### Screening crystals that contain molybdenum for a target formation energy

We search 11 crystals that contain molybdenum for a formation energy of 0.1836 eV/atom, within 0.0400 eV/atom, with one PET-OMat-S calculation in UPET 0.3.1 per candidate.

From earlier calculations, the candidates have the following mean nearest-neighbour distances.

| candidate | structure | mean nearest-neighbour distance (Å) |
|---|---|---|
| MoN | P6_3mc | 2.16 |
| Cr2WMoN4 | Fmm2 | 2.10 |
| MoB4 | Immm | 1.87 |
| TiAlCoMo | Pmmm | 2.58 |
| NiMo3 | Fm-3m | 2.67 |
| Zr3MoN4 | Cmmm | 2.26 |
| Nb6MoN7 | R-3m | 2.20 |
| CoMoSiGe | Pmm2 | 2.52 |
| WMoSi2Ge2 | Cm | 2.64 |
| TaNbNiMo3 | Cmm2 | 2.64 |
| FeMo | CsCl type | 2.61 |

For crystals that contain molybdenum, earlier results indicate that the formation energy is mostly higher where the mean nearest-neighbour distance is larger. This guides the choice. The first candidate, MoN, gives −0.4944 eV/atom. Too low. The next candidate has a larger mean nearest-neighbour distance: CoMoSiGe, at 2.52 Å, gives −0.1050 eV/atom. A larger mean nearest-neighbour distance should raise the result, so NiMo3 (2.67 Å) is calculated next, giving 0.2231 eV/atom. This is the crystal sought, and the search ends.